This memo sets out a search among 10 crystals of space group P4/mmm for a density of 6.14 g/cm³ within 0.20 g/cm³, calculating one candidate at a time with PBE in VASP 6.6.1. The candidates and their known mean atomic masses are listed below.

```
candidate  mean atomic mass (u)
NaBe2                      13.7
BeI2                       87.6
LaBe2                      52.3
RbSnS                      78.7
Ta2GeO                    112.6
Al3H                       20.5
HfWS5                      74.7
AlInAsP3                   51.6
Sc5Al                      42.0
GaAs3                      73.6
```

Among crystals of space group P4/mmm, a higher mean atomic mass has generally gone with a higher density in earlier results, and the search is steered accordingly.

We began with AlInAsP3, which gives 3.65 g/cm³. Next comes HfWS5, chosen for its higher mean atomic mass of 74.7 u because the last result was too low, and it yields 7.48 g/cm³. From the last two results, a linear estimate puts the target at a mean atomic mass of roughly 66.6 u. Among those left, GaAs3 is nearest with 73.6 u. It yielded 6.19 g/cm³. This crystal meets the requirement, and no further candidates need checking.